The question is which biaxial strain in the (100) plane gives Zr3Ti4N7 (Immm) a density of 6.272 g/cm³, within 0.010 g/cm³. It was answered by calculations with PET-OMat-S in UPET. Calculations are available only at the following settings: -3, -2, -1 and 0 %.

At 0 %, the starting point, the result is 6.197 g/cm³. The value so far is too low. Since stretching a crystal usually lowers its density, the next setting to try is -1 %, which gives 6.275 g/cm³. The search is finished: the result lies within the tolerance, reached in two runs. To hit 6.272 g/cm³ exactly, interpolation between the runs suggests a setting of about -0.96 %.